Target: a Drude plasma energy of 3.166 eV (tolerance 0.010 eV) for Ti (P6/mmm), to be reached by adjusting the strain along [1-100] under uniaxial stress. Method PBEsol, code unnamed. Runs are possible at -1, -0.5, 0, +0.5 and +1 % only.

Run 1, at 0 %: 3.254 eV. The value is too high, and a single point gives no direction. A second run at −0.5 % gives 3.302 eV. A straight line through the last two runs reaches the target at about +0.92 %. The nearest available setting is +1 %, which gives 3.145 eV. With the target between the values at 0 % and +1 %, the next setting is +0.5 %, which lies between the two. The result is 3.201 eV. The target, 3.166 eV, lies between the results for +0.5 % and +1 %, which are adjacent settings. Both miss the tolerance. Closest: +1 % (3.145 eV). A straight line between the two points gives about +0.81 %.